Problem: find a crystal among 8 films with (010) faces that contain selenium with an ionisation energy of 6.40 eV, within 0.06 eV. Method: calculate the ionisation energy with PBE0@PBE in GPAW, candidate by candidate. The structures used here come from an earlier relaxation with r2SCAN. We begin from earlier calculations, which give the following band gap for the candidates.

```
candidate         crystal structure    film  band gap (eV)
TlAgSe(010)                    Pnma  11.5 Å           2.22
Al2Se3(010)                      Cc   6.7 Å           3.69
Ge6TeSe5(010)                    Cm  11.9 Å           1.87
Lu2Se3(010)                    Immm   8.3 Å           3.15
Zn2BeSeS2(010)                 Imm2  22.2 Å           4.43
Mg3SnPb2Se6(010)               C2/m  12.4 Å           2.01
Pb3Se2S(010)                   Immm   9.1 Å           2.04
ZnCd2Te2Se(010)                Imm2   4.4 Å           3.02
```

Among films with (010) faces that contain selenium, a larger band gap mostly goes with a higher ionisation energy, according to earlier results. We use this to choose the next candidate.

1. We begin with Mg3SnPb2Se6(010). Its ionisation energy comes out as 4.97 eV.
2. Too low. A larger band gap should help, so the next candidate is Al2Se3(010), with a band gap of 3.69 eV. It gives 6.80 eV.
3. A linear estimate based on the last two results points to a band gap of about 3.32 eV. We take Lu2Se3(010), whose band gap of 3.15 eV is closest among those left, and get 6.36 eV.

This crystal meets the target of 6.40 eV within the tolerance, so it is the one we wanted.